# Searching crystals of space group I-4m2 for a target formation energy

Question: which of 9 crystals of space group I-4m2 reaches a formation energy of −0.75 eV/atom, within 0.09 eV/atom? Candidates are taken one by one and calculated with LDA in Quantum ESPRESSO 7.5.

From previous calculations, the mean nearest-neighbour distances of the candidates are:

```
candidate,mean nearest-neighbour distance (Å)
Cd4PbSeS4,2.54
CsGaF4,1.97
ZrGeO4,1.92
ZnHg6S7,2.48
TaNbIn2O8,1.98
KGaF4,1.92
RbGaF4,1.94
YScAl2N4,2.02
ZnCd6S7,2.46
```

The choice is guided by a trend seen earlier for crystals of space group I-4m2. Those with a larger mean nearest-neighbour distance mostly show a higher formation energy. The first candidate is ZrGeO4, with a formation energy of −2.79 eV/atom. Too low, so a larger mean nearest-neighbour distance is wanted next. ZnCd6S7, with 2.46 Å, gives −0.70 eV/atom. The result is within the tolerance. This is the crystal we were searching for.